Target: a band gap of 2.061 eV, within 0.100 eV, among 14 crystals that contain selenium. Each candidate is calculated with HSE12s in VASP, one after the other. These calculations start from structures relaxed with another method, r2SCAN. The table below gives the known mean atomic mass for every candidate.

```
candidate              mean atomic mass (u)
Sc2GeTe2Se2 (R-3m)                    82.24
HgSe (rock salt)                     139.78
In4Cu2AsPSe4 (C222)                   84.01
ZnCu2GeSe2S2 (Pmn2_1)                 60.90
CaMg3Se4 (Cm)                         53.61
Al4Cu2AsPSe4 (C222)                   54.73
Cu4Hg2GePbSe2S6 (Cm)                  80.34
SnPb5TeSe5 (P3m1)                    139.76
Cu3AsSe4 (P-43m)                      72.68
AlGaSe5 (I-4)                         70.22
TaCu3Se4 (P-43m)                      85.93
SrAg2Se2 (P-3m1)                      92.26
Bi2Sb2Te3Se3 (Pm)                    128.12
GeBi2Te2Se2 (R-3m)                   129.10
```

In crystals that contain selenium, the band gap is mostly smaller when the mean atomic mass is higher, as earlier results show. The search uses this trend to pick candidates.

The search starts with TaCu3Se4, which gives 1.300 eV.

To raise the result, the search moves to a lower mean atomic mass, choosing ZnCu2GeSe2S2 (60.90 u). Its result is 1.717 eV.

The result is too low, so the next candidate has a lower mean atomic mass: CaMg3Se4, with 53.61 u. It gives 3.552 eV.

The last two results define a straight line that meets the target at a mean atomic mass of about 59.53 u. The nearest remaining candidate, Al4Cu2AsPSe4 at 54.73 u, yields 2.064 eV.

This crystal is the one that was looked for, and the search ends after four runs.